To find which of 8 crystals that contain oxygen has a band gap of 6.63 eV within 0.20 eV, I calculated the band gap for one candidate at a time with r2SCAN+rVV10 in the unnamed plane-wave code.

Here are the candidates with their mean atomic mass, which is known beforehand.

| candidate | structure | mean atomic mass (u) |
|---|---|---|
| SrZrO3 | cubic perovskite | 45 |
| HgCr2O4 | spinel | 53 |
| SiO2 | I-42d | 20 |
| PbO | Pbcm | 112 |
| SnO2 | Pa-3 | 50 |
| Ta2O5 | I4/mmm | 63 |
| Ga2O3 | Cmcm | 37 |
| MgAl2O4 | spinel | 20 |

A rule of thumb from earlier work on crystals that contain oxygen: where the mean atomic mass is higher, the band gap is mostly smaller. This guides the choice here.

Starting with HgCr2O4, the result is 0.74 eV.

To bring the value up, the next candidate needs a lower mean atomic mass. That is SiO2, with 20 u, which gives 6.57 eV.

So this crystal is the one, found after two runs.